# Target volume per atom for Ti (hcp): search over the pressure

Calculations with MACE-MPA-0 in MACE are used to find at which pressure the volume per atom of Ti (hcp) comes to 17.00 Å³, within 0.09 Å³. Calculations can be done at 0, 4, 8, 12 and 16 GPa only.

At 0 GPa, the first run gives 17.28 Å³. So far the value is too high. We know that pressure lowers the volume per atom. The search therefore moves to 8 GPa and obtains 16.44 Å³. A straight line through the last two runs reaches the target at about 2.7 GPa. The nearest available setting is 4 GPa. It gives 16.84 Å³. The results for 0 GPa and 4 GPa lie on either side of 17.00 Å³. The two settings are neighbours, and both results miss the tolerance. 4 GPa is the closest, with 16.84 Å³. A straight line between the results reaches the target at roughly 2.5 GPa.